Which of the 11 crystals of space group P-3m1 that contain phosphorus has a formation energy of -0.916 eV/atom, to within 0.040 eV/atom? Calculations with PET-OMAD-S in UPET answer this, taking one candidate at a time.

Values of mean nearest-neighbour distance for the candidates, from earlier calculations:

```
candidate  mean nearest-neighbour distance (Å)
V4AsPC2                                  2.150
Nb2BiPS4                                 2.474
ZrCu2P2                                  2.351
AlIn2P3                                  2.622
In6Sb5P                                  2.941
BaCd2P2                                  2.755
Ba3P2S8                                  2.286
TaNb2P3                                  2.494
Ga3AsP2                                  2.543
In3AsP2                                  2.739
Al3AsP2                                  2.523
```

In earlier results for crystals of space group P-3m1 that contain phosphorus, the formation energy mostly rises with the mean nearest-neighbour distance: a larger mean nearest-neighbour distance goes with a higher formation energy. The candidates are chosen accordingly.

The first candidate is TaNb2P3, with a formation energy of -0.625 eV/atom. Too high. Next: ZrCu2P2, with a smaller mean nearest-neighbour distance (2.351 Å). Result: -0.731 eV/atom. Since the value lies above the target, Ba3P2S8 is chosen for its smaller mean nearest-neighbour distance of 2.286 Å. It yields -1.307 eV/atom. Outcome after three runs: no match. Expected range of mean nearest-neighbour distance, from the results and the search rule: 2.286 Å to 2.351 Å. Untried candidates in this range: none. Closest result: ZrCu2P2, at -0.731 eV/atom.